The question was which of 8 crystals that contain aluminium reaches a volume per atom of 16.8 Å³ within 0.3 Å³, and we answered it by calculating one candidate at a time with PET-MAD-S 1.6 in UPET 0.3.1.

The table gives the known mean atomic mass of every candidate.

```
candidate	structure	mean atomic mass (u)
Sc2AlInN4	Imma	35.97
Al2In2BiAs3	Pm	89.67
Nb6AlGa	P-4m2	81.77
Al3InN4	C2/m	31.47
Al3PN4	P3m1	20.99
Al2CoNi	Pmm2	42.90
AlGa6InN8	P-42m	42.01
Sc2AlIn3N6	Pmm2	45.45
```

In earlier results for crystals that contain aluminium, the volume per atom was mostly larger where the mean atomic mass was higher. The search uses this as a guide.

The first candidate is Al3PN4, whose volume per atom comes out as 10.6 Å³.

As this falls short of the target, we moved to Sc2AlIn3N6, a crystal with a higher mean atomic mass (45.45 u), which gives 11.5 Å³.

Too low, so a higher mean atomic mass was needed next. Nb6AlGa, with a mean atomic mass of 81.77 u, yields 17.4 Å³.

Taken together, the results so far and the rule guiding the search place the wanted crystal at a mean atomic mass between 45.45 u and 81.77 u, but none of the remaining untried candidates falls in that range. The closest result was that of Nb6AlGa, at 17.4 Å³, so the search ends here after three runs without a match.